This report covers a search among 13 crystals of space group R-3m for a density of 6.01 g/cm³ within 0.30 g/cm³. Each candidate is calculated separately with PBEsol in VASP. Values of mean atomic mass, available for all candidates, are given in the following table.

```
candidate  mean atomic mass (u)
KYS2                         48
Ti2NbB6                      28
Zr3TiO8                      37
Hf3V2N5                      71
ScAuF4                       53
BePbS2                       70
Ta7Cu6                      127
Fe2SO                        40
Mg4ZnO5                      24
Ge3Sn3N8                     49
Ca2SeS                       48
TiNiSi4                      36
CoNiCu2                      61
```

The choice of candidates follows a trend seen earlier for crystals of space group R-3m. Where the mean atomic mass is higher, the density is mostly higher as well.

First candidate: Ge3Sn3N8. Calculated density: 7.02 g/cm³.

Above target. The next candidate, Fe2SO, has a lower mean atomic mass of 40 u and returns 5.82 g/cm³.

The value agrees with 6.01 g/cm³ within tolerance, which identifies this crystal as the one being searched for.